The question is which of 12 crystals of three elements has a minimum direct gap of 2.38 eV, within 0.10 eV. I calculate the minimum direct gap with PBEsol+U in VASP 6.6.1, one candidate at a time. Before these calculations, PBE serves to relax the crystal structures. The mean atomic mass is known for all candidates, as listed below.

```
candidate         structure  mean atomic mass (u)
HfGeO4               I4_1md                  52.5
TiSnO4                I-4m2                  38.4
HfSn3O8                P2/m                  55.2
YScO3      cubic perovskite                  36.4
TiSe2O6              P2_1/c                  33.5
TiSiO4                   C2                  23.3
LiInF2               P4/mmm                  39.9
CuInS2                I-42d                  60.6
ZrSiO4                   C2                  30.6
TiSiO4                 Cmmm                  23.3
W2MoO9               P4/mmm                  50.6
SiGeO4                   C2                  27.5
```

I let earlier results for crystals of three elements guide the choice. In those, the minimum direct gap is mostly smaller where the mean atomic mass is higher. LiInF2 goes first, at 0.69 eV. That is too low, so I take a crystal with a lower mean atomic mass next: TiSiO4 (C2), whose mean atomic mass is 23.3 u. It gives 4.14 eV. From the last two results, a straight line gives about 31.8 u for the mean atomic mass. I take ZrSiO4 (30.6 u), the nearest candidate left, and get 4.96 eV. ZrSiO4 goes the wrong way, contrary to the rule of thumb. The mean atomic mass alone does not decide the result. Since the result lies above the target, I pick YScO3, whose mean atomic mass is higher at 36.4 u. It gives 2.32 eV. This meets the target 2.38 eV within the tolerance, and the search ends with this crystal.